Tuning the uniaxial stress of Si5C (I-4m2) by strain along [001] under uniaxial stress

The target is a uniaxial stress of -2.430 GPa for Si5C (I-4m2), with an accepted deviation of 0.300 GPa. The required strain along [001] under uniaxial stress is found from a series of PBEsol calculations in the unnamed plane-wave code. The available settings are limited to -2, -1, +1 and +2 %, and no runs are possible at other values.

The first run is made at -1 % and gives -1.569 GPa.

Because more stretching needs more tensile stress and the current value is too high, -2 % is chosen for the next run. It yields -3.020 GPa. The search ends without a match. Between -2 % and -1 %, which are neighbours among the available settings, the target of -2.430 GPa is crossed, yet both results fall outside the tolerance. -2 % comes closest, giving -3.020 GPa. Linear interpolation places the target at about -1.6 %.